This search looks for the volume per atom that brings the pressure of GaAs (zinc blende) to 2.5 GPa, with a tolerance of 0.4 GPa, using HF calculations run in VASP 6.6.1. The available settings for this search are 22.59, 23.041, 23.493 and 23.945 Å³, so the answer has to be taken from these alone.

A first calculation at 23.945 Å³ gives a value of -1.5 GPa. With the value too low, the choice of the next setting follows from the fact that a smaller volume means a higher pressure. Accordingly, 23.493 Å³ is tried next, and it yields 0.0 GPa. A straight line through the last two runs reaches the target at about 22.74 Å³. The nearest available setting is 22.59 Å³, which gives 3.5 GPa. Drawing a straight line through the two most recent points gives roughly 22.85 Å³ for the target. The closest setting we can use is 23.041 Å³, and it yields 1.7 GPa. Since the settings 22.59 Å³ and 23.041 Å³ are neighbours and their results bracket the target of 2.5 GPa without either falling within the tolerance, no available setting satisfies the requirement. The closest is 23.041 Å³, which gives 1.7 GPa. A straight-line estimate puts the target at about 22.84 Å³.